## Adjustment of the energy above the bulk of As (R-3m) by variation of the number of layers

The energy above the bulk of As (R-3m) is to be brought to 0.428 J/m², within 0.010 J/m², by choice of the number of layers. Runs at several settings are calculated with r2SCAN+D3(BJ) in GPAW. Runs may be carried out at 1, 2, 3 and 4 layers, and at no other settings.

At 3 layers, a value of 0.514 J/m² is found in the first run. This is too high, and with one run it is not yet known which way to go. A second run is made at 4 layers, giving 0.540 J/m².

The search is turned around to 2 layers, on the other side. This gives 0.427 J/m². The result lies close enough to the target, and no further runs are needed. In total, three runs were made.